**Setting the uniaxial stress of Ti7CN6 (R-3m) through the strain along [0001] under uniaxial stress**

The goal is a uniaxial stress of 9.7 GPa for Ti7CN6 (R-3m), within 1.0 GPa. We look for the strain along [0001] under uniaxial stress that gives it. The runs use PBE in VASP. Nothing between the listed points is computed. The available settings are -2.4, -1.2, +1.2 and +2.4 %.

Start with -2.4 %. The value comes out at -10.0 GPa. The value came out too low. What we know is that more stretching needs more tensile stress. So -1.2 % is the sensible next step. It gives -5.0 GPa. The last two runs define a straight line. That line reaches the target around +2.3 %. So we go to +2.4 %, which gives 9.8 GPa. That is close enough to the target. The search took three runs.

Every run described above is in the next table. The rows follow the order of the runs.

```
strain (%)  uniaxial stress (GPa)
-2.4                        -10.0
-1.2                         -5.0
2.4                           9.8
```